## A target elastic constant C13 among crystals that contain vanadium

The aim is to find, among 9 crystals that contain vanadium, one with an elastic constant C13 of 37.9 GPa to within 3.0 GPa. Each candidate was calculated in turn with MACE-MPA-0 in MACE 0.3.16. From earlier calculations, the candidates have the following volumes per atom:

| candidate | structure | volume per atom (Å³) |
|---|---|---|
| V7GeSnC7 | P3m1 | 12.43 |
| V2O3 | R-3c | 10.65 |
| TiVGe2 | P4/mmm | 16.20 |
| V13Cu3 | P4/mmm | 13.00 |
| Zr2VN | P6_3/mmc | 15.79 |
| ZrVN2 | P4/mmm | 10.76 |
| VWN2 | P-6m2 | 9.34 |
| TiTaVC | R3m | 13.92 |
| TiVGe | P-62m | 15.23 |

Among earlier results for crystals that contain vanadium, those with a larger volume per atom mostly have a lower elastic constant C13, which guides the choice here. We began with VWN2, which gives 184.8 GPa. The value is too high, so the next candidate, Zr2VN, has a larger volume per atom (15.79 Å³). It yields 71.7 GPa. Above the target, hence a larger volume per atom: TiVGe2, with 16.20 Å³, gives 37.9 GPa. That identifies the crystal sought, and no further candidates are needed.